Using SIESTA 5.4.2 with PBE+D3, the ionisation energy is calculated for candidates from 12 films that contain oxygen, one at a time, until one reaches 5.5 eV within 0.1 eV. The mean nearest-neighbour distance of each candidate is known from earlier calculations and is listed below.

| candidate | crystal structure | film | mean nearest-neighbour distance (Å) |
|---|---|---|---|
| LaSbO4(010) | Pbcn | 12.9 Å | 2.0730 |
| SiO2(0001) | P3_121 | 5.4 Å | 1.5966 |
| GeO2(0001) | P3_221 | 7.6 Å | 1.7936 |
| CdO(110) | zinc blende | 3.6 Å | 2.1181 |
| MgPbO2(100) | P4/nmm | 6.4 Å | 2.0955 |
| Zn5Se3O2(110) | – | 10 Å, O at the surface | 2.1982 |
| SiGeO4(100) | Cmmm | 6.1 Å | 1.7681 |
| SnO2(100) | – | 11 Å, O at the surface | 2.0802 |
| SnSiO4(010) | Cmmm | 12.9 Å | 1.8705 |
| MgO(001) | rock salt | 16.8 Å | 2.1150 |
| In2O3(0001) | R-3c | 7.3 Å | 2.1040 |
| ZnO(10-10) | wurtzite | 5.6 Å | 1.9096 |

In earlier work on films that contain oxygen, those with a larger mean nearest-neighbour distance were mostly found to have a lower ionisation energy. Candidates are picked with this in mind.

1. Starting with SnSiO4(010) gives an ionisation energy of 7.3 eV.
2. With the value above the target, a candidate with a larger mean nearest-neighbour distance is needed, and Zn5Se3O2(110) (2.1982 Å) gives 5.0 eV.
3. A straight line through the two most recent results gives an estimated mean nearest-neighbour distance of 2.1270 Å for the target. CdO(110), whose mean nearest-neighbour distance of 2.1181 Å is the nearest available, gives 5.7 eV.

On the basis of the search rule and the values obtained, the required mean nearest-neighbour distance lies between 2.1181 Å and 2.1982 Å. None of the candidates not yet calculated has a mean nearest-neighbour distance in this interval, and the search therefore stops here. The nearest value obtained was 5.7 eV, for CdO(110).